Here the strain along [0001] under uniaxial stress is varied until the volume per atom of HfNbO4 (R-3m) lies within 0.005 Å³ of 10.473 Å³. Every run uses r2SCAN and the program VASP. Runs are available at 0, +1.2, +2.4 and +3.6 % only, so the answer must be sought among these settings.

At 0 % the calculation gives 10.462 Å³. Our value is too low at this stage. Since stretching a crystal usually gives it more volume, the next setting to try is +1.2 %, and it gives 10.489 Å³. No available setting meets the tolerance. The target, 10.473 Å³, falls between the results at the neighbouring settings 0 % and +1.2 %, and the nearer of them is 0 %, giving 10.462 Å³. Interpolating linearly between the two, we would reach the target at roughly +0.5 %.